Goal: a density of 7.394 g/cm³ (tolerance 0.020 g/cm³) for SrHfO3 (cubic perovskite), by adjusting the pressure. Method: PBE in SIESTA. In this setup, runs are possible only at 0, 2, 4 and 8 GPa.

I began with a run at 8 GPa, which gave 7.627 g/cm³.

So far the result is too high. It is known that pressure raises the density. On that basis I continued with 2 GPa, which gave 7.382 g/cm³.

The result lies within the tolerance of the target, so no further runs are needed.